We determine, through calculations with PBE0@PBE in GPAW, the biaxial strain in the (001) plane at which the minimum direct gap of SnCO4 (I-4) equals 5.681 eV within 0.007 eV. All structures had previously been relaxed with PBE, a different method from the one used for the properties. Because the runs could be performed only at -2.4, -1.2, 0, +1.2 and +2.4 %, the search for the wanted value is restricted to these settings.

The search opens with a run at 0 %, which gives 5.622 eV. Since the value is too low and one point gives no direction, we try +1.2 % next, which yields 5.589 eV. Drawing a straight line through the last two results places the target near -2.1 %. The run at -2.4 %, the nearest possible setting, gives 5.682 eV. This meets the target of 5.681 eV within the tolerance, and the search stops.

Taken together, the runs form the sequence shown in the table below, from first to last.

| strain (%) | minimum direct gap (eV) |
|---|---|
| 0 | 5.622 |
| 1.2 | 5.589 |
| -2.4 | 5.682 |